For ZnCd4Se2S3 (Imm2), we look for the share of Cd replaced by Mg at which the mean nearest-neighbour distance equals 2.4844 Å within 0.0020 Å. Each run uses PET-OMat-S in UPET. The setting must come from the list 0, 37.5, 50, 87.5 and 100 %, as these are the only values at which a run is possible.

We begin at 87.5 % and obtain 2.4618 Å. We are below the target but cannot yet tell which way to move, so we calculate at 37.5 % as well. This gives 2.4851 Å. The value falls within the tolerance, which concludes the search.